We want a crystal with a band gap of 1.45 eV, to within 0.10 eV, from a list of 10 crystals of space group Cm. The calculations, with AM05 in SIESTA 5.4.2, go one candidate at a time. The crystal structures used here had been relaxed beforehand with a different method, PBEsol. To guide the choice, the table below gives the mean atomic mass of each candidate, which is known in advance.

```
candidate	mean atomic mass (u)
Ge2BiSbTe4Se	118.37
Ge2Bi2Te5	133.47
Al3Ga3AsP5	43.33
ZrTiO4	33.85
GaAlAs2	61.64
ScAl2GaN4	28.08
HfTa2Nb2C5	78.63
Al2GaAs2P	50.75
SiSnPbC	91.50
Na4Li2ZnGa2	34.52
```

Previous results for crystals of space group Cm point to a pattern. Those with a higher mean atomic mass tend to have a smaller band gap, and this pattern steers the search.

Starting with Ge2BiSbTe4Se, we find a band gap of 0.00 eV. Too low, so we move to a lower mean atomic mass. The choice is HfTa2Nb2C5, whose mean atomic mass is 78.63 u, and its result is 0.00 eV. The result is below the target. Turning to a crystal with a lower mean atomic mass, we pick ZrTiO4 (33.85 u) and get 2.92 eV. A straight line through the last two results puts the target at a mean atomic mass of about 56.39 u. Of the candidates left, GaAlAs2 comes nearest (61.64 u), and it gives 1.19 eV. A linear estimate from the two latest results suggests a mean atomic mass of roughly 57.46 u. Among those not yet tried, Al2GaAs2P is nearest, with 50.75 u. Its result is 1.44 eV. The value now falls within the accepted range around the target, so this is the crystal the search was after.